At which biaxial strain in the (001) plane does the volume per atom of ZrAlB4 (Pmmm) reach 9.739 Å³, within 0.030 Å³? This was determined by PET-MAD-S 1.6 calculations in UPET. Calculations are available only at -1, 0, +1 and +2 %.

The value obtained at 0 %, the starting point, is 9.652 Å³. So far the value is too low. It is known that stretching a crystal usually gives it more volume. The search therefore continues with +1 %, and the result is 9.805 Å³. Between the adjacent settings 0 % and +1 %, the results bracket the target of 9.739 Å³, yet both lie outside the tolerance. The best available choice is therefore +1 %, which gives 9.805 Å³. By linear interpolation, the target corresponds to about +0.6 %.